Out of 11 crystals that contain indium, we look for one with a formation energy of -0.304 eV/atom, within 0.050 eV/atom, and compute the formation energy one candidate at a time with PBEsol in Quantum ESPRESSO. The table below collects the volume per atom of each candidate, as earlier calculations give it.

| candidate | volume per atom (Å³) |
|---|---|
| NaInSi (P4/nmm) | 24.198 |
| GaIn2Sb2As (Pmn2_1) | 30.220 |
| InAsO3 (R3m) | 15.607 |
| AlGa2InBi2As2 (Pm) | 28.363 |
| Sc2GaInN4 (Cmmm) | 11.127 |
| AlInAsP (P3m1) | 24.070 |
| Sc4InBN6 (Cm) | 11.215 |
| GaIn2As2P (Imm2) | 25.246 |
| Ga3InSb4 (P-43m) | 29.937 |
| GaInN2 (R3m) | 13.424 |
| Li3InN2 (I4_1/amd) | 11.437 |

If we look at earlier results for crystals that contain indium, a larger volume per atom mostly comes with a higher formation energy. We choose the next candidate with that in mind.

1. We begin with GaIn2As2P and get -0.230 eV/atom.
2. Too high. We move to a smaller volume per atom and take AlInAsP, whose volume per atom is 24.070 Å³. It gives -0.331 eV/atom.

That is the one we want, so we stop the search after two runs.